This section searches 11 crystals that contain potassium for a minimum direct gap of 6.39 eV, with a tolerance of 0.30 eV. We compute the minimum direct gap of one candidate after another with G0W0@PBE in VASP. All structures enter these calculations after a prior relaxation with PBE. For every candidate the mean atomic mass is already known. The table gives it.

<table>
<tr><th>candidate</th><th>structure</th><th>mean atomic mass (u)</th></tr>
<tr><td>K2TaNbO6</td><td>Fm-3m</td><td>44.80</td></tr>
<tr><td>KScO2</td><td>R-3m</td><td>29.01</td></tr>
<tr><td>KMgF3</td><td>cubic perovskite</td><td>24.08</td></tr>
<tr><td>KI</td><td>CsCl type</td><td>83.00</td></tr>
<tr><td>KAsF6</td><td>R-3</td><td>28.50</td></tr>
<tr><td>KLiNb2O6</td><td>R3</td><td>32.78</td></tr>
<tr><td>KGaF4</td><td>I-4m2</td><td>30.80</td></tr>
<tr><td>K4SnS4</td><td>P-43m</td><td>44.82</td></tr>
<tr><td>KBr</td><td>CsCl type</td><td>59.50</td></tr>
<tr><td>KYF4</td><td>R-3m</td><td>34.00</td></tr>
<tr><td>K3P</td><td>P6_3/mmc</td><td>37.07</td></tr>
</table>

The choice of the next candidate follows a trend seen in earlier results for crystals that contain potassium: a higher mean atomic mass mostly comes with a smaller minimum direct gap. A first calculation, for KYF4, returns 10.45 eV. Since the result exceeds the target, the next candidate has a higher mean atomic mass. We take KBr (59.50 u) and find 6.56 eV. The calculation for KBr gives 6.56 eV, which meets the target. The search takes two runs in all.